Finding the share of Al replaced by Cd that gives Mg3Al4 (C2/m) a chosen formation energy

The aim is to find the share of Al replaced by Cd at which Mg3Al4 (C2/m) has a formation energy of 0.0089 eV/atom, within 0.0030 eV/atom. The runs were made with LDA in the unnamed plane-wave code. Calculations can be run only at the settings 0, 25, 50, 75 and 100 %, so the answer has to be taken from among these values.

The result of the first run, at 75 %, is -0.0366 eV/atom.

This lies below the target. To see which way the value moves, a second run is made at 25 %, which gives 0.0085 eV/atom.

The result lies within the tolerance, and the search stops here.